Step by step: reaching a chosen minimum direct gap in RbLiTa2O6 (Amm2) by changing the biaxial strain in the (001) plane

Using PBE in VASP, we calculate the minimum direct gap of RbLiTa2O6 (Amm2) at several settings of the biaxial strain in the (001) plane, looking for the one that gives 3.308 eV within 0.020 eV. Runs are available at -3, -2, -1 and 0 % and at no other settings.

We start at 0 % and get 2.889 eV. The value from the first run, made at the end of the range, is too low. The remaining settings all lie on one side, so −2 % comes next. It yields 3.136 eV. From a linear estimate through the last two runs we get about −3.4 %, so we run at the nearest available setting, −3 %. It gives 3.296 eV. We are now close enough to the target of 3.308 eV, and the search is complete after three runs.